I want to find the pressure at which KF (rock salt) has a band gap of 7.02 eV, within 0.07 eV. For this, I run LDA (VWN) calculations in FLEUR. Before these calculations, I had relaxed the crystal structures with PBEsol. The protocol allows runs at 0, 5, 10 and 15 GPa and at no other settings.

The first run, at 0 GPa, gives 5.95 eV. Because the starting setting was already at the edge of the range and its result was too low, the search can only move in one direction. I take 5 GPa and obtain 6.58 eV. The linear estimate from the last two runs is about 8.5 GPa. The closest setting is 10 GPa. It gives 7.01 eV. This is within the tolerance, so I stop here.